For BaS (rock salt), the mean nearest-neighbour distance depends on the pressure. Runs with PBEsol in Quantum ESPRESSO 7.5 are used to find where it equals 3.1295 Å, within 0.0050 Å. Calculations can be run only at the settings 0, 2, 4 and 6 GPa.

The first run, at 0 GPa, gives 3.1706 Å. The value so far is too high. It is known that pressure usually brings the atoms closer together. The next setting is therefore 4 GPa, on the side this points to. It gives 3.0944 Å. By a linear estimate, the target lies at about 2.2 GPa. The closest setting we can use is 2 GPa, which gives 3.1294 Å. This value is close enough to the target of 3.1295 Å. No further run is needed.